The goal is a mean nearest-neighbour distance of 2.6997 Å, within 0.0100 Å, found among 9 crystals that contain oxygen. The mean nearest-neighbour distance of each candidate is calculated in turn with WC in SIESTA. For guidance, here is the known mean atomic mass of each candidate.

| candidate | mean atomic mass (u) |
|---|---|
| NbRuO4 (Cmmm) | 43.0 |
| CdO (P4_2/mnm) | 64.2 |
| SrAu2SnO4 (P-3m1) | 83.0 |
| Zr2TiPb3O9 (Pm) | 66.4 |
| Ta2Cd2O7 (Fd-3m) | 63.5 |
| AlGa2InO6 (R3) | 37.7 |
| SrZrHfPbO6 (F-43m) | 66.1 |
| Pb2SO (Pmma) | 115.6 |
| TaAlO4 (I4_1md) | 45.3 |

We can use a trend seen before in crystals that contain oxygen: a higher mean atomic mass mostly comes with a larger mean nearest-neighbour distance. It points to the next candidate.

1. The search opens with TaAlO4, whose mean nearest-neighbour distance is 1.9140 Å.
2. The result is too low. We move to Pb2SO, whose mean atomic mass is higher at 115.6 u, and get 2.6947 Å.

That matches 2.6997 Å within the tolerance, so this is our crystal.